Screening crystals with the zinc-blende structure by cohesive energy

This search goes through 11 crystals with the zinc-blende structure for a cohesive energy of 2.84 eV/atom, within 0.07 eV/atom. r2SCAN calculations in VASP treat one candidate at a time. All geometries come from an earlier relaxation with AFQMC. The mean atomic mass of each candidate is already known:

| candidate | mean atomic mass (u) |
|---|---|
| BeTe | 68.3 |
| BeO | 12.5 |
| GaP | 50.3 |
| BAs | 42.9 |
| GeC | 42.3 |
| MgO | 20.2 |
| ZnSe | 72.2 |
| BP | 20.9 |
| MgSe | 51.6 |
| BeSe | 44.0 |
| BeS | 20.5 |

Among crystals with the zinc-blende structure, a higher mean atomic mass has mostly gone with a lower cohesive energy in earlier results. The choice follows this trend.

Starting with BeS gives 4.62 eV/atom. Above the target. MgSe has a higher mean atomic mass, 51.6 u, and gives 3.60 eV/atom. That is too high, so the next candidate has a higher mean atomic mass: BeTe, at 68.3 u. It gives 3.52 eV/atom. The last result is too high. A higher mean atomic mass points to ZnSe (72.2 u), which gives 2.85 eV/atom. The result lies within the tolerance, so this is the crystal being sought.